## The minimum direct gap of W3MoO12 (P4) as a function of strain along [001] under uniaxial stress

For W3MoO12 (P4), we search for the strain along [001] under uniaxial stress that gives a minimum direct gap of 0.699 eV within 0.004 eV. The runs use PBE in SIESTA 5.4.2. Calculations are available only at -2, -1, 0, +1 and +2 %.

Run one uses 0 % and gives 0.707 eV.
The value lies above the target. A second run, at +1 %, gives 0.743 eV and shows the direction.
The direction was wrong. So we turn back and run at -2 %. It gives 0.653 eV.
The target lies between the results at -2 % and 0 %. The next run, at -1 %, gives 0.687 eV.
No setting meets the tolerance. The target of 0.699 eV lies between the results for -1 % and 0 %, two neighbouring settings. The closer one is 0 %, with 0.707 eV. A straight line between the two results reaches the target near -0.4 %.